### Screening crystals that contain zirconium for a target elastic constant C44

Which of the 9 crystals that contain zirconium reaches an elastic constant C44 of 95 GPa, within 5 GPa? To answer this, AM05 calculations in SIESTA 5.4.2 are run for one candidate at a time. From earlier calculations, the mean nearest-neighbour distances of the candidates are as follows.

| candidate | mean nearest-neighbour distance (Å) |
|---|---|
| ZrO2 (P4_2/nmc) | 2.079 |
| Zr2BC (R-3m) | 2.359 |
| MgZr2As3Cl (P4/mmm) | 2.635 |
| ZrSF2 (P4/mmm) | 2.175 |
| ZrC (rock salt) | 2.334 |
| ZrN (rock salt) | 2.279 |
| Ba2ZrSnO6 (P4/mmm) | 2.257 |
| MgZr2N3Cl (P4/mmm) | 2.225 |
| Ba2ZrHfO6 (P4/mmm) | 2.256 |

Among crystals that contain zirconium, a larger mean nearest-neighbour distance has mostly gone with a higher elastic constant C44 in earlier results. The choice of candidates follows this trend. The search opens with Zr2BC, which gives 154 GPa. Too high. Next comes ZrSF2, whose mean nearest-neighbour distance is smaller, at 2.175 Å, and its result is 21 GPa. The last two results, joined by a straight line, point to a mean nearest-neighbour distance near 2.277 Å. Next is ZrN, whose mean nearest-neighbour distance of 2.279 Å is closest, and it gives 126 GPa. Drawing a straight line through the two latest results gives a mean nearest-neighbour distance of about 2.248 Å. Among the remaining crystals, Ba2ZrHfO6 (2.256 Å) is nearest, with a result of 92 GPa. Its value matches the target of 95 GPa within the tolerance, so the search ends here.